Searching among crystals of space group P-4m2 for a chosen elastic constant C13

One at a time, 15 crystals of space group P-4m2 are examined with PET-OMAD-S+D3(BJ) in UPET 0.3.1 to find a crystal whose elastic constant C13 comes to 43 GPa, within 1 GPa.

Earlier calculations provide the mean nearest-neighbour distance of each candidate, as listed below.

| candidate | mean nearest-neighbour distance (Å) |
|---|---|
| In2AsP | 2.5503 |
| GaInP2 | 2.3937 |
| Ga2SbAs | 2.4923 |
| GaInSb2 | 2.6708 |
| AlGa2In3As6 | 2.4865 |
| Cd6SeS5 | 2.5096 |
| Al2SbAs | 2.5046 |
| GaAlP2 | 2.3399 |
| Al2AsP | 2.3780 |
| GaAlN2 | 1.9028 |
| Be2TeS | 2.1948 |
| In2SbAs | 2.6694 |
| GaAlSb2 | 2.6234 |
| AlIn3P4 | 2.4596 |
| Zn6SeS5 | 2.3097 |

Previous results for crystals of space group P-4m2 reveal that the mean nearest-neighbour distance and the elastic constant C13 tend to move in opposite directions, those with a larger mean nearest-neighbour distance mostly having a lower elastic constant C13. This helps to narrow the search.

The search starts with GaAlN2, which gives 155 GPa.

The last result lies above the target, which points to a crystal with a larger mean nearest-neighbour distance. GaInSb2, at 2.6708 Å, produces 40 GPa.

The target should lie near a mean nearest-neighbour distance of 2.6508 Å, by a straight line through the last two results. In2SbAs has 2.6694 Å, the nearest value left. The calculation gives 43 GPa.

This crystal is therefore the one sought, and the search ends here.